Identification of a crystal with a prescribed density among crystals of space group P-6m2 that contain nitrogen

Among 13 crystals of space group P-6m2 that contain nitrogen, the one with a density of 4.517 g/cm³, within 0.300 g/cm³, is sought. The density is calculated for one candidate at a time with SevenNet-l3i5 in SevenNet. Known values of the mean atomic mass are collected for every candidate in the table below.

| candidate | mean atomic mass (u) |
|---|---|
| SrTiN2 | 41 |
| W2MoN3 | 84 |
| Nb2CN | 53 |
| TaVN2 | 65 |
| ScInN2 | 47 |
| CrMo3N4 | 49 |
| ScZr4AlN2 | 58 |
| CrW2N3 | 77 |
| NbMoN2 | 54 |
| HfMo2N3 | 69 |
| Nb3CN2 | 53 |
| Y2ZrS2N2 | 52 |
| TaNb2CN2 | 68 |

Among crystals of space group P-6m2 that contain nitrogen, earlier results indicate that the density is mostly higher where the mean atomic mass is higher. This trend was used in selecting candidates.

The calculation for ScZr4AlN2, chosen as the first candidate, gives 5.623 g/cm³.

This result is too high, so a crystal with a lower mean atomic mass is taken next: Nb2CN, with a mean atomic mass of 53 u. It gives 7.763 g/cm³.

The result for Nb2CN moved away from the target, contrary to the rule of thumb, so the mean atomic mass alone does not determine the outcome. The search is continued. Since the value is too high, the search moves to a lower mean atomic mass. For SrTiN2, with 41 u, 4.322 g/cm³ is obtained.

The target is met by SrTiN2, which gives 4.322 g/cm³. In total, three runs were required.